# The density of crystals of space group P3m1 and the search for a target value

Goal: a density of 3.3 g/cm³ ± 0.1 g/cm³ among 16 crystals of space group P3m1. Candidates are calculated one by one (GFN1-xTB, tblite). Candidates with their known mean atomic mass:

| candidate | mean atomic mass (u) |
|---|---|
| Ge5Sn3 | 89.91 |
| GeC5 | 22.11 |
| B3As2N | 32.71 |
| AlGa3As3N | 59.37 |
| TiSi7C8 | 21.28 |
| NbSi5Ge3C3 | 40.60 |
| AlGaAsP | 50.65 |
| Si4Ge3Sn | 56.12 |
| W2Se3S | 106.11 |
| AlIn3P4 | 61.92 |
| Si5PbC6 | 34.97 |
| Ge11C | 67.58 |
| Ge15Pb | 81.04 |
| AlGa4InAs6 | 72.52 |
| B4PN3 | 14.53 |
| TiSi3C4 | 22.52 |

The choice is guided by earlier results for crystals of space group P3m1: a higher mean atomic mass mostly means a higher density. The first candidate is GeC5, with a density of 4.8 g/cm³. The result is too high. B4PN3, with the lower mean atomic mass of 14.53 u, follows and gives 3.3 g/cm³. This is the crystal sought. The search took two runs.